A search for a target transverse strain of TiN (rock salt) by adjusting the strain along [001] under uniaxial stress

The question here is which strain along [001] under uniaxial stress brings the transverse strain of TiN (rock salt) to 0.5 % within 0.1 %. It is answered with PBEsol calculations in Quantum ESPRESSO. At settings other than -3, -1.5, +1.5 and +3 %, no runs could be done.

We start at -1.5 %, which gives 0.2 %.

Up to this point the value was too low. It is known that a crystal that is stretched in one direction usually shrinks across it, so the search moved to -3 % and obtained 0.5 %.

This meets the target within the tolerance, which ended the search.